Share of Si replaced by Ge as a means of setting the lattice parameter b of Si3SnO8 (Pmmm)

The aim is to identify the share of Si replaced by Ge for which Si3SnO8 (Pmmm) exhibits a lattice parameter b of 6.208 Å within 0.010 Å. The calculations employ PBE as implemented in CP2K. In the present work, only the settings 0, 33.3, 66.7 and 100 % were accessible to calculation.

The search starts at 100 % and returns 6.476 Å. A result that is too high at the outermost setting leaves only one direction open. The subsequent run therefore used 33.3 %, for which the value was 6.340 Å.

The last step went in the right direction but not far enough, so the next run is made further on, at 0 %. It gives 6.203 Å. With this result inside the tolerance, the search is complete after three runs in total. An interpolation between the calculated points places exactly 6.208 Å at about 1.2 %.

The runs described above are listed below in the order in which they were carried out.

| share replaced (%) | b (Å) |
|---|---|
| 100 | 6.476 |
| 33.3 | 6.340 |
| 0 | 6.203 |